To find the strain along [110] under uniaxial stress that brings the volume per atom of SrTiO3 (cubic perovskite) to 11.412 Å³ (tolerance 0.009 Å³), we ran a series of LDA calculations in SIESTA 5.4.2. Within this study, runs can be made at -1, 0, +1 and +2 % and at no other setting.

Starting from 0 %, we obtain 11.474 Å³. At this stage the result was too high. It is known that stretching a crystal usually gives it more volume, so -1 % was chosen next, giving 11.415 Å³. No further settings were tried, as this value falls within the tolerance. The search thus required two runs.